Finding the strain along [001] under uniaxial stress that gives La2Zr2O7 (Fd-3m) a chosen minimum direct gap

Here we look for the strain along [001] under uniaxial stress at which the minimum direct gap of La2Zr2O7 (Fd-3m) equals 4.750 eV, within 0.010 eV, based on mBJ calculations in VASP. The crystal structures were relaxed with r2SCAN before these calculations. Runs are available only at the following settings: 0, +1.5, +3 and +4.5 %.

The first calculation is done at +3 % and comes out at 4.589 eV. The result falls short of the target. A second run at 0 % is needed to see which way to go, and it gives 4.751 eV.

That falls within the tolerance, which completes the search in two runs. By interpolation between the runs, 4.750 eV exactly corresponds to about +0.02 %.